### Identifying a candidate with the required effective electron mass among crystals of space group Pm

This section searches 11 crystals of space group Pm for one with an effective electron mass of 0.374 mₑ within 0.050 mₑ. Each candidate's effective electron mass is calculated in turn with PBEsol, using VASP. The band gap of each candidate is known from earlier calculations and is listed below.

```
candidate       band gap (eV)
Ca2TeSeO6               1.857
Al4Ga3InAs2P6           1.130
AlGa2As3                0.811
Na8Tl2Br2Cl3F5          1.486
Mg3Zn5S8                2.479
MgCdCu4Si2Se8           0.592
YInN2                   0.981
Cd6Te3Se2S              0.374
CaMg7O2F12              5.018
AlGa5N6                 2.037
Na2H2SO                 2.905
```

The choice is guided by earlier results for crystals of space group Pm, in which a larger band gap usually accompanies a larger effective electron mass.

1. AlGa5N6 is taken first, and its effective electron mass is 0.186 mₑ.
2. Since the result is below the target, Mg3Zn5S8 is chosen next for its larger band gap of 2.479 eV. Its result is 0.202 mₑ.
3. With the value below the target, a candidate with a larger band gap is needed, and Na2H2SO (2.905 eV) gives 0.389 mₑ.

That matches the target of 0.374 mₑ to within tolerance, so this crystal is the one sought, found after three runs.